This part of the data set records a search for the biaxial strain in the (0001) plane that brings the minimum direct gap of Ga5In2P7 (R3m) to 0.85 eV, to within 0.01 eV, using calculations with PBE in VASP 6.6.1. Because runs are possible only at -1.5, -0.75, 0, +0.75 and +1.5 %, any setting outside this list lies beyond what the data set can address.

The initial run is made at 0 % and gives 0.79 eV. The value is below the target. Since one run alone does not tell in which direction to go, a second one follows at -0.75 %, giving 0.83 eV. The previous step was in the right direction but too small. A run further on, at -1.5 %, returns 0.85 eV. That result lies close enough to the target of 0.85 eV, and no further runs were needed.